Among 12 crystals of three elements, one with a mean nearest-neighbour distance of 1.98 Å, within 0.02 Å, is sought. Candidates are calculated one at a time with optB88-vdW in CP2K. The table gives the known mean atomic mass of each candidate.

| candidate | mean atomic mass (u) |
|---|---|
| AgBiO2 (R-3m) | 87.21 |
| SrRu2O6 (P-31m) | 42.86 |
| WSi3C4 (P3m1) | 39.52 |
| NaIO4 (I4_1/a) | 35.65 |
| Hf3Se2S4 (C2/m) | 91.29 |
| AgBS2 (Pmc2_1) | 45.70 |
| CdPbSe2 (P4/mmm) | 119.39 |
| NbWS4 (P-6m2) | 67.50 |
| ZrHf3C4 (Cmmm) | 84.34 |
| ScAlN2 (P3m1) | 24.99 |
| SrSnO3 (cubic perovskite) | 50.87 |
| AlWC2 (P3m1) | 58.71 |

For crystals of three elements, earlier results show that a higher mean atomic mass mostly goes with a larger mean nearest-neighbour distance, and this guides the choice.

The first candidate is ScAlN2, with a mean nearest-neighbour distance of 1.95 Å. The result is too low, which points to a higher mean atomic mass. The next candidate is therefore NaIO4, with a mean atomic mass of 35.65 u, and it gives 1.97 Å. This crystal is therefore the one sought, found after two runs.